PBEsol calculations in VASP locate the biaxial strain in the (001) plane that gives Li2BeSiO4 (C222_1) a volume per atom of 8.918 Å³, within 0.008 Å³. The available runs cover -1.5, -1, -0.5 and 0 % and no settings in between.

The search begins at -1 %, which gives 8.966 Å³. The current result is too high, and stretching a crystal usually gives it more volume. The search therefore tries -1.5 % next and obtains 8.914 Å³. That meets the target of 8.918 Å³ within the tolerance, and the search stops. Interpolating between the runs, exactly 8.918 Å³ would occur at about -1.462 %.